Target: a Debye temperature of 238.81 K within 20.00 K. Candidates: 10 crystals of space group Imm2. Calculations: PBEsol, the unnamed code, one at a time.

Already available for all candidates is the mean atomic mass:

| candidate | mean atomic mass (u) |
|---|---|
| Be4CdSe4S | 49.64 |
| HfAu7Pt | 194.71 |
| Zn3Te2Se | 88.39 |
| TaNbP2 | 83.95 |
| Cu2GeTe3 | 97.09 |
| ZnSiO3 | 28.29 |
| Al5AsP4 | 33.37 |
| Mg2Zn2SiSnO8 | 32.44 |
| Cd3TeSeS | 95.98 |
| HfTaNbC3 | 81.40 |

Among crystals of space group Imm2, a higher mean atomic mass has mostly gone with a lower Debye temperature in earlier results. The choice of candidate follows this trend. The first candidate is Be4CdSe4S. Its Debye temperature: 381.31 K. Above the target, so the choice moves to a higher mean atomic mass. Zn3Te2Se (88.39 u) gives 238.46 K. The target is 238.81 K, and this crystal meets it. Total: two runs.